### Screening crystals of four elements for a target effective electron mass

Among 8 crystals of four elements, a crystal is sought whose effective electron mass equals 0.60 mₑ to within 0.03 mₑ. Candidates are calculated one after the other with LDA in FLEUR MaX-R8.1. All values refer to crystal structures that had been relaxed with r2SCAN+D3(BJ) in an earlier step.

The minimum direct gap of each candidate is known from earlier calculations and is listed below.

| candidate | structure | minimum direct gap (eV) |
|---|---|---|
| Sb2TeSeS | R3m | 0.7 |
| BiSbTeSe2 | R3m | 0.5 |
| WMoSe2S2 | P-6m2 | 0.6 |
| GaInSeS | P6_3mc | 0.7 |
| Rb2CaH2Cl2 | P4/mmm | 3.4 |
| La2SeCl2F2 | R-3m | 2.5 |
| Cs2CaH2Cl2 | P4/mmm | 3.6 |
| Na2CaH2Cl2 | P4/mmm | 2.3 |

Within crystals of four elements, earlier results show a larger effective electron mass mostly accompanying a larger minimum direct gap, which guides the selection.

The first crystal calculated is BiSbTeSe2, with the result 0.12 mₑ.

As the value falls short of the target, the next candidate is chosen with a larger minimum direct gap. This is Na2CaH2Cl2 (2.3 eV), which yields 0.59 mₑ.

This crystal is therefore the one sought, and the search ends.